The band gap of 12 crystals with the wurtzite structure is calculated one candidate at a time, with r2SCAN+D3(BJ)-ATM in the unnamed code, until one comes within 0.2 eV of 5.7 eV.

The volume per atom of each candidate, known from earlier calculations, is listed in the following table.

| candidate | volume per atom (Å³) |
|---|---|
| MgTe | 33.3 |
| BN | 5.9 |
| InAs | 28.2 |
| ZnS | 19.4 |
| MgS | 22.4 |
| GaAs | 22.5 |
| HgSe | 29.2 |
| AlN | 10.3 |
| GaN | 11.3 |
| SiSn | 26.9 |
| AlP | 20.4 |
| GaP | 20.0 |

Among crystals with the wurtzite structure, earlier calculations indicate that those with a larger volume per atom generally have a smaller band gap, and the selection was made on this basis.

1. The search begins with MgS, which gives 4.2 eV.
2. The value falls short of the target. The next candidate therefore has a smaller volume per atom: ZnS, at 19.4 Å³, which gives 2.8 eV.
3. For ZnS, the value departs from the target against the expected trend. This shows that other factors besides the volume per atom play a part. The search continues. Since the result is too low, BN is chosen next for its smaller volume per atom of 5.9 Å³. Its calculated value is 5.7 eV.

Its value lies within the tolerance, and it is thus the crystal sought.